Finding the right strain along [1-100] under uniaxial stress for a chosen density in HfB2 (P6/mmm)

The goal is a density of 11.18 g/cm³ for HfB2 (P6/mmm), give or take 0.01 g/cm³. The question is what strain along [1-100] under uniaxial stress gets there. We use PBEsol calculations in GPAW to find out. Runs were possible at a fixed set of settings only. These were 0, +1, +2 and +3 %.

We start at +3 %. The result is 11.11 g/cm³.

The search tries +2 % next and gets 11.18 g/cm³. The reason for this choice is simple. The value was too low, and stretching a crystal usually lowers its density. The value is within the tolerance. No further runs are needed.